We look for the share of Te replaced by Se that gives Ga2TeS (single layer) a band gap of 2.53 eV, within 0.06 eV, using r2SCAN calculations in VASP 6.6.1. Keep in mind that calculations are possible at 0, 33.3, 66.7 and 100 % only.

A first calculation at 0 % yields 1.37 eV. Since the starting setting was an extreme one and its result came out too low, the search can only move in one direction. Trying 66.7 % gives 2.33 eV.

Right direction, but not far enough yet. A run at 100 % gives 2.54 eV. This result lies within the tolerance, and the search ends here.